# The volume per atom of ZnCdHgTe3 (Imm2) as a function of biaxial strain in the (001) plane

The aim here is to find the biaxial strain in the (001) plane that gives ZnCdHgTe3 (Imm2) a volume per atom of 31.5 Å³, within 0.1 Å³. I ran the calculations with Stillinger-Weber in LAMMPS. The available settings are -3, -1.5, 0, +1.5 and +3 %. No runs are possible between or beyond these values.

I began with a run at 0 % and got 31.9 Å³. At this point the result was too high. It is known that stretching a crystal usually gives it more volume, and that told me which side to search on. The next setting was −1.5 %, with a result of 31.5 Å³. Since this lies within the tolerance, no further runs were needed. The search took two runs in total.